**Exercise: finding a wanted elastic constant C11 among crystals that contain oxygen**

Our target is an elastic constant C11 of 281 GPa, with a tolerance of 10 GPa. The candidates are 14 crystals that contain oxygen. We compute their elastic constants C11 one by one with SevenNet-0 in SevenNet 0.13.0. Earlier calculations provide one number per candidate, the formation energy. The table shows them.

```
candidate                  formation energy (eV/atom)
NaSnO3 (P4mm)                                 -1.2197
Mg2SiGeO6 (R3)                                -2.4353
LiHg5O3F5 (R3m)                               -1.0985
BaCaHf2O6 (Fm-3m)                             -3.3464
HfZn2SnO6 (R3)                                -2.1145
BaCaNb2O6 (P4/mmm)                            -2.7392
Ba3Zr2TaO9 (P4/mmm)                           -3.1580
Mg3ZnO4 (Pm-3m)                               -2.3857
Cu2O (Pn-3m)                                  -0.4261
Ba2TaAlO6 (Fm-3m)                             -3.0289
BaPbO3 (cubic perovskite)                     -1.7272
Ba2ZnB6O12 (R-3)                              -2.5673
Mg2Zn3Cd3O8 (P3m1)                            -1.5692
Ba3Zr2O7 (I4/mmm)                             -3.1658
```

Earlier results for crystals that contain oxygen show a trend. Those with a higher formation energy mostly have a lower elastic constant C11. We use this to guide the choice.

Step 1: calculate Mg2SiGeO6. The result is 357 GPa. The last result lies above the target. We pick BaPbO3, since its formation energy of -1.7272 eV/atom is higher. Its result is 204 GPa. A linear estimate from the last two results suggests a formation energy of about -2.0836 eV/atom. Among those left, HfZn2SnO6 is nearest, at -2.1145 eV/atom. Its result is 286 GPa. The tolerance is met. We have found the crystal after three runs.